Among 9 crystals of space group P4/mmm that contain carbon, a crystal with a formation energy of -0.595 eV/atom (tolerance 0.020 eV/atom) is sought. Each candidate is calculated separately with LDA in CP2K 2026.2.

Candidates and their known mean atomic mass:

```
candidate,mean atomic mass (u)
TiVC2,31
Y6AlPbC2,79
Y6SiPbC2,79
ZrTiC2,41
Sc6GaBiC2,57
Y6InPbC2,88
Y6GaPbC2,83
TiVCN,31
V2CN,32
```

For crystals of space group P4/mmm that contain carbon, earlier results indicate that mean atomic mass and formation energy mostly rise together: a higher mean atomic mass goes with a higher formation energy. This relation is used to select candidates.

The search begins with V2CN, which gives -1.015 eV/atom. To raise the result, Y6AlPbC2 is chosen, whose mean atomic mass is higher (79 u). Its value is -0.586 eV/atom. This crystal meets the criterion, which concludes the search.